This search asks which of 14 crystals of space group I-4m2 reaches a maximum zone-centre phonon frequency without LO shift of 759.29 cm⁻¹, within 20.00 cm⁻¹. We use PBE+D3(BJ) in CP2K and calculate one candidate at a time.

The mean atomic mass is already known for every candidate and is listed in the table below.

```
candidate	mean atomic mass (u)
Hg3SeS2	124
GeSnO4	43
In2CuSbS2	80
Ga2InN3	49
ZnCd2Se3	88
LaAlSe3	81
GaIn2Sb3	111
Al2GaAs3	58
LaAlTe3	110
Cd2PbSe3	111
LaAlS3	52
Al5Sb3As2	65
AlSb2As3	83
Al3SbAs2	59
```

For crystals of space group I-4m2, earlier results show that the mean atomic mass and the maximum zone-centre phonon frequency without LO shift mostly move in opposite directions, so that a higher mean atomic mass goes with a lower maximum zone-centre phonon frequency without LO shift. We used this trend to pick the next candidate. The calculation for ZnCd2Se3, the first candidate, gives 209.04 cm⁻¹. Since we are below the target, we look for a lower mean atomic mass. For GeSnO4 it is 43 u, and the result is 753.16 cm⁻¹. So this is the crystal that was sought, and the search ends at this point.